Among 10 crystals that contain platinum, I looked for one with a maximum atomic spin moment of 2.800 μB within 0.100 μB, calculating the maximum atomic spin moment with LDA in FLEUR MaX-R8.1 for one candidate at a time. I took the crystal structures from earlier relaxations performed with PBE. Earlier calculations provide the density of states near the Fermi level for each of the candidates. These values are collected in the table below.

```
candidate,DOS within 0.2 eV of the Fermi level (states/eV per atom)
MnPtGe (P6_3/mmc),0.7
Fe3Pt (Cu3Au type),1.3
CoAuPtSn (F-43m),1.5
FeCoPt (I4mm),1.2
Fe2Pd3Pt3 (P4mm),1.2
Co2PdPt (Cmmm),1.3
MnCo2Pt (P4mm),1.4
Ni2PdPt (Pmmm),1.7
Mn3Pt (Cu3Au type),1.5
Fe2CoNi2Pt3 (Pmm2),0.8
```

Earlier results for crystals that contain platinum show that those with a higher density of states near the Fermi level mostly have a smaller maximum atomic spin moment. I used this trend to guide the choice of candidates.

I started the search with Fe2CoNi2Pt3, whose maximum atomic spin moment came out as 2.971 μB. With the result too high, I selected FeCoPt, which has a higher density of states near the Fermi level of 1.2 states/eV per atom. It yielded 2.706 μB. This matches the target of 2.800 μB within the tolerance, so the search ended here after two runs.